Selection among crystals that contain magnesium by band gap

Problem: which of 14 crystals that contain magnesium has a band gap of 1.78 eV within 0.07 eV? The band gap is calculated one candidate at a time with vdW-DF-cx in SIESTA.

Earlier calculations give the following values of mean nearest-neighbour distance for the candidates.

```
candidate     structure  mean nearest-neighbour distance (Å)
Mg2PBr              R3m                               2.5271
MgIn2            I4/mmm                               3.1749
MgZn4Se2S3          R3m                               2.3901
MgAl2GeN4           I-4                               1.9223
MgIr2Si         Heusler                               2.5993
Mg2Zn2SiSnO8       Imm2                               1.8957
Mg2Cd3Hg3S8        P222                               2.5017
LiMg               R-3m                               3.1042
MgSnN2            I-42d                               2.1069
Mg3Sb2As2P2       P-42m                               2.6940
Mg5Zn2Se7          Immm                               2.7245
MgSc3C            Pm-3m                               2.4816
Mg2AsBr             R3m                               2.5942
Mg4SiPb             R3m                               2.8497
```

Rule from earlier results, limited to crystals that contain magnesium: a larger mean nearest-neighbour distance mostly goes with a smaller band gap. This rule guides the choice.

The first run, on Mg2Cd3Hg3S8, yields 1.04 eV.

Since the value lies below the target, MgSnN2 is chosen for its smaller mean nearest-neighbour distance of 2.1069 Å. It yields 1.00 eV.

For MgSnN2 the value departs from the target against the expected trend. Factors other than the mean nearest-neighbour distance evidently contribute, and the search proceeds. Since the value lies below the target, Mg2Zn2SiSnO8 is chosen for its smaller mean nearest-neighbour distance of 1.8957 Å. It yields 1.79 eV.

This crystal is the one sought, and the search ends after three runs.